Calculations with SevenNet-0, carried out in SevenNet for one candidate after another, are used to find which of 12 crystals that contain silver has a longitudinal speed of sound of 3.82 km/s within 0.04 km/s. Earlier calculations give the volume per atom of each candidate, as listed in the following table.

```
candidate	structure	volume per atom (Å³)
NaAgPdH4	I-4m2	11.26
LiErAg2	P4/mmm	21.00
TiAl2Ag	P4/mmm	16.60
InCuAgRh	Pmmm	16.22
Co2Cu2AgAuSn2	Pmmm	15.53
InNi2AgBi	P3m1	18.77
NaAgSn	P6_3/mmc	22.37
CoAg2	CdI2 type	15.52
CuAgSn2	P-3m1	21.54
NiCu7Ag2Pt2	Pmmm	13.33
InAg2Au	P3m1	19.69
Mg2Ag	I4/mmm	19.84
```

In the search that follows, one guide is the trend seen earlier for crystals that contain silver: where the volume per atom is larger, the longitudinal speed of sound is mostly lower. We begin with InAg2Au, which gives 2.75 km/s. This is too low, so a crystal with a smaller volume per atom comes next: NiCu7Ag2Pt2, with 13.33 Å³. It gives 4.17 km/s. A linear estimate from the two latest results places the target near a volume per atom of 14.90 Å³. Among the remaining candidates, CoAg2 (15.52 Å³) is closest, and its result is 3.80 km/s. This crystal is the one sought, and the search ends after three runs.